**Finding the biaxial strain in the (100) plane at which Sr2TiSnO6 (I4/m) reaches a wanted band gap**

At which biaxial strain in the (100) plane does the band gap of Sr2TiSnO6 (I4/m) reach 2.87 eV, within 0.02 eV? We answer this with optB88-vdW calculations in CP2K. Runs can be performed at -4.5, -3, -1.5 and 0 %, but not at any intermediate setting.

We start at 0 %, which gives 2.73 eV. The first run used an end setting of the range and gave a value that is too low, so only settings on one side remain. We therefore continue with -3 %, which gives 3.01 eV.

A straight line through the last two runs reaches the target at about -1.5 %. The nearest available setting, -1.5 %, gives 2.88 eV. This lies within the tolerance, which completes the search.